Screening crystals of four elements for a wanted mean nearest-neighbour distance

The question is which of 13 crystals of four elements has a mean nearest-neighbour distance of 2.36 Å, within 0.04 Å. The mean nearest-neighbour distance is calculated for one candidate at a time with MACE-MPA-0 in MACE. The table below lists the mean atomic mass of each candidate, which is known in advance.

```
candidate,structure,mean atomic mass (u)
KVCu2Se4,Ama2,66.63
TaNbH2O6,R-3,37.19
GdAlGa2O6,Cm,41.97
CaHfCu7Hg3,Pm,105.43
GaInCdO4,R3m,51.56
MgNiPCl,I-4m2,37.36
AlGa3P2N2,Cmm2,40.76
ScGaIn6O12,R3,49.78
Si2SnCO8,Cmmm,26.24
Hf4AlGaPt2,Pmmm,150.10
V2CoRuSi2,Pmn2_1,53.01
Zr2HfTiO8,P2,44.73
GaInAsP,Pmm2,72.61
```

To choose the next candidate, it helps that for crystals of four elements a higher mean atomic mass has mostly gone with a larger mean nearest-neighbour distance in earlier results. For the first calculation I took ScGaIn6O12. The result is 2.10 Å. The value is below the target. A crystal with a higher mean atomic mass is needed, so I took GaInAsP (mean atomic mass of 72.61 u), and it gives 2.51 Å. A linear estimate based on the last two results points to a mean atomic mass of around 64.26 u. I took KVCu2Se4, whose mean atomic mass of 66.63 u is closest, and got 2.50 Å. Since the result is too high, I moved to a crystal with a lower mean atomic mass, namely V2CoRuSi2 (53.01 u), which gives 2.38 Å. This crystal matches the target within tolerance, which ends the search.